Which share of P replaced by Sb brings the mean nearest-neighbour distance of GaP (zinc blende) to 2.4850 Å, within 0.0090 Å? Calculations with PET-MAD-S 1.6 in UPET can answer this. Please keep in mind that only 0, 25, 50, 75 and 100 % can be computed. Intermediate settings are not accessible.

At 25 %, the calculation gives 2.4174 Å. Because the result is too low and the trend is not yet known, I ran a second calculation at 0 %. The result was 2.3594 Å.

Drawing a straight line through the two most recent points puts the target near 54 %, so the next run is at 50 %, the closest setting available, and it yields 2.4682 Å. The last step went the right way but not far enough, so the next run was at 75 %, further on. It gave 2.5135 Å. The target of 2.4850 Å falls between the results obtained at the neighbouring settings 50 % and 75 %. Neither is within the tolerance, so no setting is found. The closest result is the one for 50 %, namely 2.4682 Å. A linear estimate between the two points gives about 59 %.